Calculations with MACE-MPA-0 in MACE 0.3.16 were used to find the share of Bi replaced by Sb at which GeSnBi4Se8 (single layer) attains a lattice parameter b of 7.116 Å, within 0.010 Å. Only the values 0, 25, 50, 75 and 100 % can be sampled in the calculations.

At 25 %, the first calculation yielded 7.208 Å. The result exceeds the target. Since one run cannot indicate the direction, a further run was made at 0 %, which yielded 7.232 Å. The direction proved wrong, and a run on the opposite side at 50 % gave 7.190 Å. Since the last step approached the target without reaching it, the setting was moved further, to 100 %, yielding 7.088 Å. A straight line through the last two runs reaches the target at about 86 %. The nearest available setting, 75 %, gave 7.142 Å. The search ended without a suitable setting. The target of 7.116 Å lies between the results for the neighbouring settings 75 % and 100 %, but neither is within the tolerance. The closer of the two is 75 %, with 7.142 Å, and a straight line between the two results reaches the target at about 87 %.

The table below gives every run in the sequence in which it was carried out.

| share replaced (%) | b (Å) |
|---|---|
| 25 | 7.208 |
| 0 | 7.232 |
| 50 | 7.190 |
| 100 | 7.088 |
| 75 | 7.142 |